## Search over pressure for a target mean nearest-neighbour distance in W2MoS6O3 (Cmmm)

Calculations with PBEsol in Quantum ESPRESSO 7.5 are used to find the pressure at which the mean nearest-neighbour distance of W2MoS6O3 (Cmmm) equals 2.103 Å to within 0.001 Å. Calculations are restricted to the settings 0, 1, 2 and 3 GPa.

The first run, at 0 GPa, gives 2.113 Å. Status: the value is too high. It is known that pressure usually brings the atoms closer together. Setting 2 GPa lies on the side this indicates, and its result is 2.103 Å. This is within tolerance of the target, and the search ends.